Which pressure gives SrAl2PbO6 (P4/mmm) a density of 7.099 g/cm³, within 0.030 g/cm³? To find out, we calculate the density with PW91 in SIESTA at several settings. We can carry out runs at 0, 4, 8, 12 and 16 GPa and at no other settings.

Starting at 0 GPa, we find 6.584 g/cm³.

So far the value is too low. Physics gives a clear hint here: pressure raises the density. Following that hint, we move to 8 GPa and obtain 6.935 g/cm³.

By a straight-line estimate from the two latest runs, we need about 11.7 GPa. The closest setting is 12 GPa, which gives 7.086 g/cm³.

This result lies within the tolerance, which completes the search.

For reference, every run from the steps above is collected in the following table, in the order in which it was made.

<table>
<tr><th>pressure (GPa)</th><th>density (g/cm³)</th></tr>
<tr><td>0</td><td>6.584</td></tr>
<tr><td>8</td><td>6.935</td></tr>
<tr><td>12</td><td>7.086</td></tr>
</table>